This search asks which of 13 crystals of space group R3m has a minimum direct gap of 0.4 eV to within 0.1 eV. Candidates are calculated one by one with r2SCAN+D3(BJ), using VASP. The volume per atom of each candidate is known from previous calculations and is given in the table.

| candidate | volume per atom (Å³) |
|---|---|
| SnSeS | 23.89 |
| AlGa2InAs4 | 23.82 |
| AgGaS2 | 18.71 |
| BiAsTe2Se | 29.45 |
| W4Se7S | 20.27 |
| Al3In2Sb5 | 31.24 |
| TiSeS | 20.74 |
| AlGaO3 | 10.02 |
| HfSeS | 23.51 |
| SeCO | 22.67 |
| BiSbTe2Se | 31.83 |
| ZrSeS | 24.02 |
| AlIn4As3P2 | 25.84 |

Earlier work on crystals of space group R3m shows that their minimum direct gaps mostly fall as their volumes per atom grow, so the volume per atom of a candidate is a fair guide to its minimum direct gap.

For SnSeS, the first candidate, the minimum direct gap is 0.6 eV. This is too high, so we go to a crystal with a larger volume per atom: ZrSeS, whose volume per atom is 24.02 Å³. It gives 1.2 eV. The result for ZrSeS moved away from the target, against the rule of thumb. So the volume per atom is not all that counts. We continue the search. Since the value is too high, we move to BiAsTe2Se, which has a larger volume per atom (29.45 Å³). The result is 0.4 eV. The search ends here, since this crystal is the one sought.